This search asks which share of Cd replaced by Zn gives Cd5Se2S3 (Cm) a lattice parameter c of 9.62 Å, to within 0.04 Å. Each step is a PET-OMat-S calculation in UPET 0.3.1. We can compute the crystal only at 0, 40, 60, 80 and 100 %.

At 0 %, the calculation returns 10.47 Å.

The search starts at an extreme setting, and the value there is too high. That leaves only one direction to go. Setting 40 % comes next and yields 10.17 Å.

The direction is right, the distance not yet. At 80 %, the value is 9.78 Å.

Drawing a straight line through the two latest points puts the target near 96 %. At 100 %, the nearest setting we can use, the value is 9.63 Å.

The value falls inside the tolerance around the target, which ends the search after four runs.